The aim is to identify, among 13 crystals of space group R-3, a crystal whose minimum direct gap is 5.99 eV within 0.20 eV. Candidates are calculated sequentially with r2SCAN, using Quantum ESPRESSO. Structural relaxation preceded the calculations and was carried out with PBEsol. The following table lists the mean atomic mass, already known, for each candidate.

| candidate | mean atomic mass (u) |
|---|---|
| Sc2O3 | 27.58 |
| LiNbO3 | 29.57 |
| MgTiO3 | 24.03 |
| MgSiO3 | 20.08 |
| HfAg2MoO6 | 58.62 |
| TiZnO3 | 32.25 |
| LiNbF6 | 26.73 |
| CdPtH6 | 39.19 |
| LiNbCl6 | 39.07 |
| Li8HfO6 | 22.00 |
| HfZnO3 | 58.37 |
| NaNbO3 | 32.78 |
| TiMnO3 | 30.16 |

Within crystals of space group R-3, earlier results associate a higher mean atomic mass mostly with a smaller minimum direct gap, which guides the choice.

1. The search begins with NaNbO3, which gives 4.62 eV.
2. This is below the target, so a crystal with a lower mean atomic mass is taken next: Li8HfO6, with a mean atomic mass of 22.00 u. It gives 6.08 eV.

This meets the target within the tolerance, and the crystal sought is thus identified.